At what strain along [001] under uniaxial stress does the density of WMoB8 (C2/m) reach 7.28 g/cm³, within 0.01 g/cm³? Calculations with PET-MAD-S 1.6 in UPET 0.3.1 answer the question. The calculations could be run only at -1.2, 0, +1.2 and +2.4 %.

A first run at 0 % returns 7.22 g/cm³.

A known effect guides the next step: stretching a crystal usually lowers its density. The value so far is too low. So the search moves to −1.2 %. That run gives 7.28 g/cm³. That is within the tolerance, so the search ends here.